# Searching crystals of space group P6_3mc for a given minimum direct gap

We want to find, among 9 crystals of space group P6_3mc, a crystal with a minimum direct gap of 6.366 eV, allowing 0.200 eV either way. The minimum direct gap is calculated one candidate after another with r2SCAN in Quantum ESPRESSO. Before these calculations, the structures were relaxed with PBE, a different method. The table below gives the mean atomic mass of each candidate, which is known in advance.

| candidate | mean atomic mass (u) |
|---|---|
| CaHClO | 23.13 |
| HfSiC2 | 57.65 |
| PH4F | 9.00 |
| H4NF | 6.17 |
| ZrSiC2 | 35.83 |
| HfC | 95.25 |
| MgCd2S3 | 57.55 |
| MgZn2O3 | 33.84 |
| ZnS | 48.72 |

For crystals of space group P6_3mc, earlier results indicate that mean atomic mass and minimum direct gap mostly run against each other. A higher mean atomic mass tends to mean a smaller value of minimum direct gap, and we let this steer the search.

The search opens with ZrSiC2, whose minimum direct gap is 1.170 eV. This is too low, so we turn to a crystal with a lower mean atomic mass: H4NF, whose mean atomic mass is 6.17 u. It gives 6.781 eV. A straight line through the last two results puts the target at a mean atomic mass of about 8.36 u. Of the candidates left, PH4F comes nearest with 9.00 u, and it gives 6.249 eV. So the answer is PH4F, with 6.249 eV, found after three runs.